Target: minimum direct gap of HfTiO4 (I-4m2) equal to 2.66 eV (tolerance 0.01 eV). Varied: pressure. Method: vdW-DF-cx, SIESTA. The data set contains runs at 0, 5, 10 and 20 GPa and at no other settings.

The first run, at 0 GPa, gives 2.52 eV. After the first run, at a boundary setting, the value fell short of the target. The search continues on the one remaining side with 5 GPa, which yields 2.57 eV. A linear estimate based on the last two runs gives 14.0 GPa. The closest available setting is 10 GPa. It yields 2.62 eV. The last step moved in the right direction but not far enough. The next run, at 20 GPa, gives 2.69 eV. The target 2.66 eV is bracketed but not met. The results for 10 GPa and 20 GPa, two neighbouring settings, both miss the tolerance. 20 GPa is the closer of the two, with 2.69 eV. A linear fit through both results meets 2.66 eV at about 15.7 GPa.

All runs, in chronological order:

| pressure (GPa) | minimum direct gap (eV) |
|---|---|
| 0 | 2.52 |
| 5 | 2.57 |
| 10 | 2.62 |
| 20 | 2.69 |